## The pressure at which TiNbGe2 (Cmmm) reaches a given lattice parameter b

At what pressure does the lattice parameter b of TiNbGe2 (Cmmm) come to 4.7790 Å, within 0.0080 Å? This is answered by calculations with PBE, carried out in CP2K 2026.2. The settings covered by the runs are 0, 2.5, 5, 7.5 and 10 GPa. No other settings can be checked with this data.

The search starts at 2.5 GPa, where the result is 4.7328 Å. Because pressure usually shortens the lattice parameters, a value that is too low tells us which side to search next. The next setting is 0 GPa, with a result of 4.7796 Å.

That lies close enough to the target of 4.7790 Å, so no further runs are needed. Interpolated between the runs, the point where the value is exactly 4.7790 Å lies at about 0.03 GPa.